We require the pressure that brings the shortest interatomic distance of HgSe (zinc blende) to 2.709 Å (tolerance 0.007 Å). Runs were made with the unnamed plane-wave code at the PBE level. The settings that can be calculated are -2, -1, 0, 0.9, 2.1, 4.5, 15, 22.5 and 30 GPa. Values in between cannot be run.

A first calculation at -2 GPa yields 2.760 Å. It is known that pressure usually brings the atoms closer together. As the present value is too high, the next run uses 0.9 GPa, which returns 2.693 Å. On a linear estimate the target lies at roughly 0.21 GPa, so the next run was at 0 GPa. It gives 2.710 Å. This is within tolerance of the target, so the search ends after three runs.

The following table summarises every run, in the sequence in which each was made.

<table>
<tr><th>pressure (GPa)</th><th>shortest distance (Å)</th></tr>
<tr><td>-2</td><td>2.760</td></tr>
<tr><td>0.9</td><td>2.693</td></tr>
<tr><td>0</td><td>2.710</td></tr>
</table>